For Cs2AgSbCl6 (Fm-3m), the biaxial strain in the (111) plane is sought at which the volume per atom comes to 32.408 Å³, within 0.040 Å³. Each run is a calculation with CHGNet 0.3.0 in the chgnet package. The set of settings at which calculations were possible is limited to 0, +1.2, +2.4 and +3.6 %.

The search begins at 0 %, where the value obtained is 31.826 Å³.

The search has so far produced a value that is too low. As stretching a crystal usually gives it more volume, the next run is made at +2.4 %, which returns 32.393 Å³.

The result is therefore within the tolerance, and the search concludes.